The aim is to find, among 10 crystals of space group P-6m2, one whose shear modulus is 33 GPa within 6 GPa. Candidates are done one at a time, with PET-OMAD-S in UPET 0.3.1. The table below gives the volume per atom of each candidate, taken from earlier calculations.

```
candidate	volume per atom (Å³)
Hf3MoN4	10.923
TiNb2N3	10.287
HfVN2	9.835
ZnSiN2	9.959
Ti3MoN4	9.484
Zr3MoN4	11.178
HfAlWC	14.391
Sc5GaN6	12.805
Mg7Zn	21.049
TaVC2	9.811
```

Earlier results for crystals of space group P-6m2 show that a larger volume per atom mostly goes with a lower shear modulus. This guides the choice among the candidates.

First comes HfVN2, with a shear modulus of 142 GPa.

The value is too high. So the next pick is HfAlWC, whose volume per atom is larger, at 14.391 Å³. It gives 106 GPa.

That is too high. The next candidate has a larger volume per atom. It is Mg7Zn, at 21.049 Å³, and it gives 20 GPa.

After three runs, the search stops here. The wanted crystal should have a volume per atom from 14.391 Å³ to 21.049 Å³. This follows from the results so far and the search rule. No remaining candidate lies in that window. The closest result was for Mg7Zn, with 20 GPa.